For MgSiO3 (C2/m), we look for the thickness of a film with (100) faces at which the minimum direct gap comes to 2.88 eV, within 0.02 eV. Each run is a calculation with PBE in GPAW 26.7.0. Calculations are available only at the following settings: 5.2, 10.4, 15.6 and 20.8 Å.

Our starting point is 15.6 Å, which gives 3.21 eV.
The result is too high, but one run says nothing about the direction. A second run at 10.4 Å gives 3.12 eV.
Since the last step helped but did not go far enough, the next run is at 5.2 Å. It gives 2.87 eV.
This is within the tolerance of the target, so the search ends here.

For reference, the runs described above are collected in the following table, in the order they were carried out.

```
thickness (Å)  minimum direct gap (eV)
15.6                              3.21
10.4                              3.12
5.2                               2.87
```